**Which of the crystals of space group Imm2 meets the formation energy requirement**

The goal is a formation energy of -1.3648 eV/atom, within 0.1000 eV/atom, and the candidates are 11 crystals of space group Imm2. Calculations with PBEsol in VASP are done for one candidate at a time.

For each candidate, the mean atomic mass is already known and is given in the following table.

| candidate | mean atomic mass (u) |
|---|---|
| GaInTeS2 | 75.25 |
| ScTaNb2Mn2 | 86.93 |
| MgSc2PbO6 | 41.74 |
| RbSrBi | 127.36 |
| GaInBSb3 | 93.44 |
| HfTiSiGeO8 | 37.92 |
| Sc2GeTe2SeS | 75.54 |
| TaNbBi2 | 172.95 |
| Al6CoNiRu | 42.29 |
| Sc2GeSeS3 | 48.24 |
| BiSbTe2Se | 132.98 |

In earlier results for crystals of space group Imm2, the mean atomic mass and the formation energy mostly rise together, so that a higher mean atomic mass tends to mean a higher formation energy. The candidates are picked with this in mind.

First, BiSbTe2Se is calculated, giving -0.0509 eV/atom.

Since the value is too high, the next choice is GaInTeS2, with a lower mean atomic mass of 75.25 u. The result is -0.5082 eV/atom.

That is too high. A candidate with a lower mean atomic mass is needed, so HfTiSiGeO8 (37.92 u) comes next and gives -2.7704 eV/atom.

A straight line through the last two results puts the target at a mean atomic mass of about 61.11 u. Of the candidates left, Sc2GeSeS3 comes nearest, at 48.24 u, and it gives -1.3347 eV/atom.

With this result, the search for a crystal near -1.3648 eV/atom is complete.